# Searching over the biaxial strain in the (0001) plane for a chosen maximum lasting d-shell moment of TiVN2 (R-3m)

The question is at which biaxial strain in the (0001) plane the maximum lasting d-shell moment of TiVN2 (R-3m) reaches 0.65 μB, within 0.01 μB. I answered it with calculations using PBEsol+DMFT in w2dynamics 1.1.5 on the bands of Quantum ESPRESSO 7.5. Structures came from an earlier relaxation with r2SCAN. The calculations assume a paramagnet at 600 K. The available runs are at -2.25, -1.5, -0.75 and 0 %, and computing at any other setting was not possible.

A first run at 0 % yields 0.71 μB. With the first run at the end of the range already too high, the search could only move one way. Running -0.75 % gave 0.65 μB. With that, the target is met within tolerance and no further runs are needed.